In this section, 12 crystals that contain silicon were searched for one with an effective electron mass of 0.43 mₑ to within 0.01 mₑ. The runs were made one after another with LDA in VASP. Relaxation of the crystal structures had been carried out earlier, with PBEsol. Values of the band gap, known for each candidate from earlier work, are given in the table below.

```json
[
  {"candidate": "HfSi2Ge3N8 (Pm)", "band gap (eV)": 2.40},
  {"candidate": "SiO2 (P2_1/c)", "band gap (eV)": 5.50},
  {"candidate": "Mg2SiGeO6 (R3)", "band gap (eV)": 4.65},
  {"candidate": "Si3GeSeN4O (P1)", "band gap (eV)": 3.46},
  {"candidate": "Si3GeAs4SeO (P1)", "band gap (eV)": 0.36},
  {"candidate": "LuYSi2O7 (C2)", "band gap (eV)": 4.68},
  {"candidate": "Si2CO6 (C2)", "band gap (eV)": 6.09},
  {"candidate": "ZrHfSi2O8 (Amm2)", "band gap (eV)": 2.79},
  {"candidate": "SiSnC2 (P6_3mc)", "band gap (eV)": 1.59},
  {"candidate": "Si9Ge (Cm)", "band gap (eV)": 0.46},
  {"candidate": "YScSi2O7 (C2)", "band gap (eV)": 4.65},
  {"candidate": "HfSi2SnO8 (I-4m2)", "band gap (eV)": 2.84}
]
```

Among crystals that contain silicon, a larger band gap had mostly gone with a larger effective electron mass in earlier results. The choice of candidates followed this trend.

The first candidate was SiO2, whose effective electron mass came out at 0.51 mₑ. Since the result was too high, the search moved to LuYSi2O7, a crystal with a smaller band gap of 4.68 eV. Its value was 0.49 mₑ. A straight line through the two most recent results met the target at a band gap of about 2.22 eV. Since HfSi2Ge3N8 came nearest with 2.40 eV, it was taken next and gave 0.36 mₑ. By a linear estimate through the last two results, the target lay at a band gap of about 3.63 eV. Of those not yet calculated, Si3GeSeN4O, at 3.46 eV, came closest. It gave 0.69 mₑ. A straight line through the last two results put the target at a band gap of about 2.62 eV. Of the candidates left, ZrHfSi2O8 came nearest, at 2.79 eV, and it gave 0.40 mₑ. A linear estimate from the last two results placed the target near a band gap of 2.86 eV. The closest remaining candidate was HfSi2SnO8, with 2.84 eV, which gave 0.43 mₑ. With this, the crystal in question had been found, and the search concluded.